## Strain along [11-20] under uniaxial stress as a means to set the volume per atom of Ag2O (CdI2 type)

At which strain along [11-20] under uniaxial stress does the volume per atom of Ag2O (CdI2 type) come to 14.695 Å³, within 0.008 Å³? This is answered with PBE in Quantum ESPRESSO 7.5. Runs are available only at -2, -1, 0, +1 and +2 %.

The first run, at +1 %, gives 14.772 Å³. So far the value is too high. It is known that stretching a crystal usually gives it more volume. The search therefore moves to -1 %, which gives 14.692 Å³. This is within the tolerance. The search ends here.